In this search, the setting that changes is the biaxial strain in the (010) plane, and the goal is a maximum atomic spin moment of 1.46 μB for Co2RhRu (Cm), within 0.01 μB. All runs use PBEsol in SIESTA 5.4.2. The atomic positions and cell shapes come from an earlier relaxation with PBE, a different method from the one used for the values themselves. It helps to keep in mind that the calculations cover just -2, -1, 0, +1 and +2 %, and nothing beyond these settings.

A first calculation at 0 % yields 1.42 μB. The value is below the target, but from one run we cannot yet tell which way the setting should change. A second run at +2 % gives 1.50 μB. Following a straight line through the latest two runs leads to roughly +1.0 %. At +1 %, the closest setting, the value is 1.46 μB. This result is within the tolerance, which brings the search to an end.